The aim here is to find the biaxial strain in the (0001) plane that gives GaAs (wurtzite) a band gap of 1.816 eV, within 0.020 eV. All runs use PBEsol0, in VASP. The geometry of each crystal was relaxed beforehand, using PBE. The calculations cover only the settings -2.4, -1.2, 0, +1.2 and +2.4 %.

Starting at 0 %, the value is 1.670 eV. The value is too low. The direction is not yet known. A second run at -2.4 % gives 1.828 eV. This lies close enough to the target of 1.816 eV. The search stops after two runs.